The aim was to find the biaxial strain in the (001) plane at which CdSe (zinc blende) attained a density of 5.659 g/cm³ within 0.004 g/cm³. Calculations were performed with PBEsol in VASP. Only the settings -1, 0, +1 and +2 % were available for the calculations.

The starting point was 0 %, with a result of 5.628 g/cm³.

It is known that stretching a crystal usually lowers its density. As the current value was too low, −1 % was tried next and yielded 5.660 g/cm³.

With this value within the tolerance, the search ended.